## Looking through films that contain beryllium for a given electron affinity

We want a crystal with an electron affinity of 4.04 eV, give or take 0.09 eV, from a set of 12 films that contain beryllium. Each candidate gets its own PBE calculation in Quantum ESPRESSO. We have the band gap for all candidates from earlier calculations. They are listed here.

\begin{tabular}{lrrr}
\hline
candidate & crystal structure & film & band gap (eV) \\
\hline
MgBeO2(11-20) & P3m1 & 9.1 Å & 3.50 \\
BeO(100) & P4\_2/mnm & 4.6 Å & 5.35 \\
ZnBeO2(110) & I-42d & 4.6 Å & 2.70 \\
ZnBe3O4(010) & Amm2 & 6.8 Å & 0.50 \\
ZnBe3Te2S2(11-20) & R3m & 5.8 Å & 1.55 \\
BeS(110) & zinc blende & 8.6 Å & 2.71 \\
Be3Se2S(11-20) & – & 11 Å, S at the surface & 3.12 \\
BeSe(11-20) & – & 11 Å, Se at the surface & 3.12 \\
BeTe(11-20) & wurtzite & 16.0 Å & 2.17 \\
BeSnAs2(11-20) & R3m & 4.0 Å & 0.82 \\
MgBe3O4(010) & Cm & 4.3 Å & 3.59 \\
BeSiN2(110) & I-42d & 5.8 Å & 2.96 \\
\hline
\end{tabular}

The choice is guided by earlier results for films that contain beryllium. There, crystals with a larger band gap mostly had a smaller electron affinity.

For Be3Se2S(11-20), the first candidate, the calculation gives 2.91 eV.

That is too low, so next is a crystal with a smaller band gap. This is ZnBe3Te2S2(11-20), at 1.55 eV, and it gives 4.07 eV.

Found it after two runs. The search ends.